Which of the 8 crystals of 5 elements reaches a degree of spin polarisation near the Fermi level of 57.39 %, within 0.60 %? The candidates are calculated in turn with LDA, using VASP. The crystal structures had been relaxed with r2SCAN before these calculations. The table below lists the candidates together with their mean atomic mass, which is already known.

```json
[
  {"candidate": "SrMgZrVO6 (F-43m)", "mean atomic mass (u)": 35.01},
  {"candidate": "BaSrZrVO6 (F-43m)", "mean atomic mass (u)": 46.31},
  {"candidate": "Ba2Fe2Se2Br2O (I4/mmm)", "mean atomic mass (u)": 80.01},
  {"candidate": "SrZrVPbO6 (F-43m)", "mean atomic mass (u)": 53.30},
  {"candidate": "Ba2Fe2Se2OF2 (I4/mmm)", "mean atomic mass (u)": 66.48},
  {"candidate": "Ba2Fe2Se2Cl2O (I4/mmm)", "mean atomic mass (u)": 70.13},
  {"candidate": "SrCaZrVO6 (F-43m)", "mean atomic mass (u)": 36.59},
  {"candidate": "Ba2Fe2H2Se2O (I4/mmm)", "mean atomic mass (u)": 62.48}
]
```

Since earlier results for crystals of 5 elements show that a higher mean atomic mass mostly comes with a higher degree of spin polarisation near the Fermi level, the candidates are chosen with this in mind.

The search opens with Ba2Fe2Se2Cl2O. Its degree of spin polarisation near the Fermi level is 80.72 %.

The result exceeds the target. The next candidate therefore has a lower mean atomic mass: SrMgZrVO6 (35.01 u), which gives 57.06 %.

This agrees with the target of 57.39 % within the tolerance, which identifies the crystal sought after two runs.